Finding the biaxial strain in the (0001) plane at which GaSe (R3m) reaches a target maximum zone-centre phonon frequency without LO shift

The aim here is to find the biaxial strain in the (0001) plane at which the maximum zone-centre phonon frequency without LO shift of GaSe (R3m) equals 302.48 cm⁻¹ to within 0.80 cm⁻¹. The calculations use r2SCAN+D3(BJ) as implemented in VASP. Calculations are available only at -1.2, 0, +1.2 and +2.4 %.

A first calculation at 0 % yields 313.75 cm⁻¹.

Since the result is too high and its dependence on the setting is not yet known, a second run follows at +2.4 %. It yields 302.75 cm⁻¹. The value falls within the tolerance, which ends the search after two runs.